Here the task is to find, among 9 crystals that contain zirconium, a crystal whose mean nearest-neighbour distance is 2.550 Å, with a tolerance of 0.020 Å. Each candidate is calculated separately with PBE, running GPAW.

The following table gives the mean atomic mass of the candidates, which is known beforehand.

\begin{tabular}{lrr}
\hline
candidate & structure & mean atomic mass (u) \\
\hline
ZrCdS3 & R-3c & 60 \\
Zr2SnPbO6 & P4/mmm & 60 \\
ZrHf2NbO8 & Pmm2 & 56 \\
ZrTiPb2O6 & P4/mmm & 65 \\
Zr2HfTi3H6 & Pm & 43 \\
ScZr2TaO8 & I-4 & 45 \\
ZrHfPb2O6 & Cm & 78 \\
PbZrO3 & I4/mcm & 69 \\
ZrTaSi2 & Pmn2\_1 & 82 \\
\hline
\end{tabular}

Earlier results for crystals that contain zirconium show that those with a higher mean atomic mass mostly have a larger mean nearest-neighbour distance. I use this to guide my choice.

The first candidate is ZrHf2NbO8. It gives 2.067 Å.

That is too low, so I turn to a crystal with a higher mean atomic mass: ZrHfPb2O6, at 78 u. It gives 2.122 Å.

Since the value lies below the target, I choose a crystal with a higher mean atomic mass. This is ZrTaSi2 (82 u), which gives 2.553 Å.

The result lies within the tolerance of the target, which makes this the crystal I wanted.